Target: a bulk modulus of 77.7 GPa, within 5.0 GPa. Candidates: 14 crystals that contain silver. Method: PBEsol in SIESTA, one candidate per run.

Earlier calculations give the formation energy of each candidate:

```
candidate         structure  formation energy (eV/atom)
CdAg              CsCl type                      -0.125
AlCuAg                 Imm2                      -0.126
NaAgF3     cubic perovskite                      -1.729
ZnAgSb         half-Heusler                       0.149
Hf2CdAg                P4mm                      -0.139
NiCu2Ag               I-4m2                       0.163
ZnAg              CsCl type                      -0.093
Ag3IO                 Pm-3m                      -0.155
KAg3Br4               Pm-3m                      -0.770
AgAu2Sn              P4/mmm                      -0.084
Li4AgCl5             I4/mmm                      -1.692
Li2AgCl3               Immm                      -1.456
CuAg2Rh                Cmmm                       0.219
TlAgGeF6              F-43m                      -1.987
```

The choice follows a trend from earlier results for crystals that contain silver: where the formation energy is higher, the bulk modulus is mostly higher. The search begins with NiCu2Ag, which gives 166.5 GPa. Too high, so a crystal with a lower formation energy is tried: Li2AgCl3, at -1.456 eV/atom, which gives 38.8 GPa. By a straight line through the last two points, the target lies near a formation energy of -0.963 eV/atom. We take KAg3Br4, with -0.770 eV/atom, and obtain 39.0 GPa. Since this is too low, a crystal with a higher formation energy is taken next: ZnAg, with a formation energy of -0.093 eV/atom, which gives 124.8 GPa. This is too high, so a crystal with a lower formation energy is next: Hf2CdAg, with -0.139 eV/atom. It gives 117.0 GPa. Since the value is too high, we try Ag3IO. Its formation energy of -0.155 eV/atom is lower. The result is 81.2 GPa. The result is close enough to 77.7 GPa, so this is the crystal looked for.